Which of 11 crystals of space group Pnma had a mean nearest-neighbour distance of 2.3531 Å, within 0.0500 Å? To find out, we calculated the mean nearest-neighbour distance of one candidate at a time, using MACE-MPA-0+D3(BJ) in MACE.

For every candidate, the mean atomic mass was known in advance. It is given in the table below.

| candidate | mean atomic mass (u) |
|---|---|
| TiSO5 | 22.85 |
| CuSbS2 | 62.36 |
| NbPO5 | 29.12 |
| LaLuSe3 | 110.16 |
| Al2GeO5 | 25.82 |
| SrZrO3 | 45.37 |
| NaTaO3 | 50.39 |
| BaBr2 | 99.05 |
| CsPbCl3 | 89.29 |
| Gd2Se2O | 97.69 |
| LiMgN | 15.08 |

Our choice was guided by earlier results for crystals of space group Pnma. In those, a higher mean atomic mass had mostly come with a larger mean nearest-neighbour distance. The search started with Al2GeO5. The calculation gave 1.7646 Å. The result was below the target. We therefore picked NaTaO3, with a higher mean atomic mass of 50.39 u, and got 2.0707 Å. A straight line through the last two results put the target at a mean atomic mass of about 73.06 u. Of the candidates left, CuSbS2 came nearest (62.36 u), and it gave 2.3268 Å. This crystal met the target of 2.3531 Å within the tolerance, so we stopped.